**Searching among crystals that contain magnesium for a target transverse speed of sound**

Among 12 crystals that contain magnesium, we look for one with a transverse speed of sound of 2.238 km/s, within 0.100 km/s. Each candidate is calculated in turn, using PBEsol in the unnamed plane-wave code.

From earlier calculations, the candidates have these values of volume per atom:

| candidate | volume per atom (Å³) |
|---|---|
| Mg3GaN (Pm-3m) | 15.5 |
| MgSc2GeO6 (P2_1/c) | 10.0 |
| MgCuAgSiSe4 (I-4) | 23.0 |
| Mg2TaN3 (C2/m) | 10.3 |
| Ca3MgO4 (P4/mmm) | 12.7 |
| MgSb2O6 (P4_2/mnm) | 11.3 |
| MgZnCd2Se4 (Amm2) | 26.1 |
| Mg4Si2GeSnN8 (P1) | 11.7 |
| Mg2ZnCd3Te6 (P31m) | 32.8 |
| MgGeN2 (I-42d) | 11.8 |
| Mg2Sb3AsO12 (Cmm2) | 10.9 |
| Mg2Zn2CdTe5 (I-4m2) | 31.3 |

In earlier results for crystals that contain magnesium, candidates with a larger volume per atom have mostly had a lower transverse speed of sound, which points the search in a useful direction. The search begins with Ca3MgO4, which gives 4.961 km/s. That is too high, so next we take a crystal with a larger volume per atom: Mg2Zn2CdTe5, whose volume per atom is 31.3 Å³. It gives 1.785 km/s. Fitting a straight line to the last two results gives a volume per atom of about 28.6 Å³ for the target. The best match left is MgZnCd2Se4, with 26.1 Å³, and it gives 1.870 km/s. Too low. The next candidate, MgCuAgSiSe4, has a smaller volume per atom (23.0 Å³) and gives 1.976 km/s. A straight line through the last two results puts the target at a volume per atom of about 15.3 Å³. Of the candidates left, Mg3GaN comes nearest (15.5 Å³), and it gives 4.051 km/s. It is worth recording where this search finishes. The bounds on the volume per atom are 15.5 Å³ and 23.0 Å³, fixed by the results so far and by the guiding rule, and no untried crystal falls between them. The best we managed was 1.976 km/s, for MgCuAgSiSe4, after five runs in total.